## Finding the biaxial strain in the (001) plane that gives Ga3InAs2N2 (Pm) the wanted density

We look for the biaxial strain in the (001) plane that brings the density of Ga3InAs2N2 (Pm) to 5.806 g/cm³, with a tolerance of 0.008 g/cm³. The calculations use WC as implemented in SIESTA 5.4.2. We can run calculations at 0, +0.75, +1.5 and +2.25 %, and at no other settings.

We start at +2.25 %, which gives 5.698 g/cm³.

It is well established that stretching a crystal usually lowers its density. With the current value too low, the sensible next choice is +0.75 %, and it yields 5.801 g/cm³. This is close enough to the target of 5.806 g/cm³, within the tolerance, and the search ends after two runs.